To find which of 12 crystals that contain gallium had a band gap of 0.552 eV (tolerance 0.100 eV), I calculated the band gap candidate by candidate using CP2K 2026.2 with LDA. All structures had been relaxed with r2SCAN first, and the calculations here were done on those.

I already had the mean atomic mass for all candidates:

<table>
<tr><th>candidate</th><th>structure</th><th>mean atomic mass (u)</th></tr>
<tr><td>GaAlN2</td><td>R3m</td><td>31.2</td></tr>
<tr><td>Sc6AlGaN8</td><td>C2</td><td>29.9</td></tr>
<tr><td>AlGa2In2P5</td><td>R3m</td><td>55.1</td></tr>
<tr><td>YSc6GaN8</td><td>C2</td><td>33.8</td></tr>
<tr><td>Ga4CdAs4S</td><td>R3m</td><td>72.3</td></tr>
<tr><td>AlGaO3</td><td>R3c</td><td>28.9</td></tr>
<tr><td>AlGa2InAs2N2</td><td>Cm</td><td>57.4</td></tr>
<tr><td>GaSb</td><td>wurtzite</td><td>95.7</td></tr>
<tr><td>AlGa4Co5</td><td>P4/mmm</td><td>60.1</td></tr>
<tr><td>AlGa5N6</td><td>R3</td><td>38.3</td></tr>
<tr><td>GaAlP2</td><td>P3m1</td><td>39.7</td></tr>
<tr><td>Zn2AlGa3O8</td><td>R-3m</td><td>35.4</td></tr>
</table>

Among crystals that contain gallium, earlier results showed mean atomic mass and band gap mostly moving in opposite directions: a higher mean atomic mass usually meant a smaller band gap. This guided the choice. The search began with AlGa4Co5, for which I got 0.000 eV. That was too low, so I took a crystal with a lower mean atomic mass next: AlGa2In2P5, with a mean atomic mass of 55.1 u. It gave 0.574 eV. That matched the target of 0.552 eV within the tolerance, which made this crystal the answer.